Tuning the transverse strain of Ga2CdO4 (spinel) by strain along [110] under uniaxial stress

Calculations with GFN1-xTB in tblite are used to find the strain along [110] under uniaxial stress at which Ga2CdO4 (spinel) attains a transverse strain of -0.35 %, to within 0.07 %. Calculations are available only at the settings -2, -1, +1 and +2 %.

The opening run is made at -2 % and gives 0.70 %. Physical reasoning fixes the next step. The present value is too high, and a crystal that is stretched in one direction usually shrinks across it, so the search continues with -1 %, giving 0.34 %. By a linear estimate through the last two points, the target lies at about +0.9 %. The next run therefore uses +1 % and gives -0.34 %. With the result inside the tolerance, the search is complete after three runs.